The question addressed by these PBEsol calculations in Quantum ESPRESSO is at which strain along [010] under uniaxial stress the minimum direct gap of Li2HgGeO4 (C222_1) equals 1.467 eV, within a tolerance of 0.005 eV. Only the settings -1.5, 0, +1.5 and +3 % were available for the runs.

The search begins at 0 %, with a result of 1.525 eV. This is too high, and a single run does not show which direction to go, so a second run is made at +1.5 %. It gives 1.494 eV. A linear estimate from the last two results places the target near +2.8 %, so the next run is at +3 %, the closest available setting. It yields 1.465 eV. With 1.465 eV at +3 %, the target of 1.467 eV is met. The search took three runs.